This search looks among 15 crystals that contain aluminium for an elastic constant C33 of 200.4 GPa within 10.0 GPa. Each candidate is calculated in turn with PBE in the unnamed plane-wave code. Listed here is formation energy for the candidates, as found in earlier calculations.

```
candidate,structure,formation energy (eV/atom)
TaAlWC,R3m,-0.1972
SrAl2GaSi,P-3m1,-0.2312
ZrAl3,I4/mmm,-0.4949
Sr4TaNbAl2O12,I4/mmm,-2.9729
ScAlO3,R3c,-3.2083
Al2GaTlSb4,P-4m2,-0.0754
Al2GaInSb4,P-4m2,-0.1495
AlGa2In2P5,I-4m2,-0.3734
Al3NiPt,P3m1,-0.7933
Al3InO6,R3,-2.5631
AlGaCu2O4,P-3m1,-1.6635
Al2SbAs,R3m,-0.2929
Lu2ScAlO6,P-6m2,-3.3387
AlGa2InO6,R3,-1.9926
ScAlGaBiO6,R3,-2.2859
```

For crystals that contain aluminium, earlier results indicate that elastic constant C33 mostly falls where formation energy is higher. The search uses this to pick candidates.

For the first candidate, Lu2ScAlO6, the elastic constant C33 comes out at 249.0 GPa. Too high. Next is Sr4TaNbAl2O12, whose formation energy of −2.9729 eV/atom is higher, with a result of 259.8 GPa. The result for Sr4TaNbAl2O12 moved away from the target, against the rule of thumb, so formation energy is not all that counts. The search goes on. Since the result is too high, ScAlGaBiO6 is chosen next for its higher formation energy of −2.2859 eV/atom, and it gives 203.7 GPa. With this result the crystal that was looked for has been found.